This section describes a search: at which biaxial strain in the (0001) plane does the band gap of InAlSb2 (R3m) come to 0.436 eV, within 0.002 eV? The calculations were done with PBEsol, using VASP. Keep in mind that calculations can be run only at -2, -1, 0, +1 and +2 %, so the answer has to be one of these settings.

Our starting point is 0 %, which gives 0.403 eV. Since the result is too low and the direction is not yet known, a second run follows at +1 %, giving 0.358 eV. A linear estimate from the last two runs puts the target near -0.7 %. We run at -1 %, the closest setting available, and get 0.433 eV. The last step went the right way but not far enough, so we go on to -2 %. It gives 0.437 eV. This is within the tolerance, so the search ends here. An interpolation between the runs suggests that exactly 0.436 eV lies at about -1.75 %.

The table below lists all of the runs described above, in the order in which they were made.

| strain (%) | band gap (eV) |
|---|---|
| 0 | 0.403 |
| 1 | 0.358 |
| -1 | 0.433 |
| -2 | 0.437 |